We want to find the biaxial strain in the (001) plane at which the minimum direct gap of MgF2 (rutile) reaches 6.95 eV, within 0.01 eV. We answer this with calculations using optB88-vdW in SIESTA 5.4.2. Only the following settings are possible for the runs: -3, -2, -1 and 0 %.

At 0 %, the first run gives 6.82 eV.

The search started at one end of the range, and the result was too low. That leaves only the settings on one side. I chose -2 % for the next run. The result was 6.95 eV. This is within the tolerance of the target, so the search ends.